Goal: pick, from 10 crystals with the Heusler structure that contain tin, a crystal with a maximum atomic spin moment of 3.864 μB within 0.100 μB. The maximum atomic spin moment comes from PBEsol runs in VASP, one candidate at a time. We already know the volume per atom of each candidate from earlier calculations, listed here.

| candidate | volume per atom (Å³) |
|---|---|
| FeRu2Sn | 14.526 |
| Ni2MoSn | 13.856 |
| Ni2ReSn | 13.622 |
| VRh2Sn | 15.082 |
| MnAg2Sn | 17.668 |
| MnAu2Sn | 17.933 |
| NiRh2Sn | 14.248 |
| CoRu2Sn | 14.265 |
| AlFe2Sn | 12.973 |
| MnRu2Sn | 14.545 |

Earlier results for crystals with the Heusler structure that contain tin show that a larger volume per atom mostly goes with a larger maximum atomic spin moment. This guides the choice of the next candidate.

The first candidate is Ni2ReSn, with a maximum atomic spin moment of 0.835 μB.

Below target. Next comes MnAu2Sn, with a larger volume per atom (17.933 Å³), and the result is 3.898 μB.

The result lies within the tolerance, so this is the crystal we look for, found after two runs.